# Screening of crystals of space group Pmn2_1 by maximum zone-centre phonon frequency without LO shift

To identify which of 16 crystals of space group Pmn2_1 had a maximum zone-centre phonon frequency without LO shift of 192.1 cm⁻¹ within 20.0 cm⁻¹, the candidates were calculated individually with PET-OMat-S in UPET. For all candidates, the mean atomic mass was available beforehand. The values are listed below.

```
candidate,mean atomic mass (u)
CoNiSiGe,54.6
TiAl2Cu,41.3
Ti2SiC,34.0
InNiPdSb,100.4
ZnGeB2C,34.3
NiPdB2,46.7
NiPdSn2,100.6
GaNi2As,65.5
FeCoN,42.9
HfTiB2,62.0
Ir2SiGe,121.3
Al2CoCu,44.1
VW2N3,76.8
In2SeS,85.2
CoCuSn2,90.0
Mn2CoAuP2,71.3
```

The choice of candidates was guided by earlier results for crystals of space group Pmn2_1, in which the maximum zone-centre phonon frequency without LO shift was mostly lower where the mean atomic mass was higher.

GaNi2As was calculated first, and its maximum zone-centre phonon frequency without LO shift was found to be 269.0 cm⁻¹. The value lay above the target, so the search moved to a higher mean atomic mass. For Mn2CoAuP2, with 71.3 u, the calculation gave 414.0 cm⁻¹. For Mn2CoAuP2, the result moved in the wrong direction, so the mean atomic mass alone did not determine the outcome. As the value exceeded the target, the next candidate was CoCuSn2, whose mean atomic mass was higher at 90.0 u. The result was 216.7 cm⁻¹. Being too high, the result led to the choice of InNiPdSb, a crystal with a higher mean atomic mass of 100.4 u, which yielded 202.7 cm⁻¹. The crystal was therefore the one sought, and the search concluded.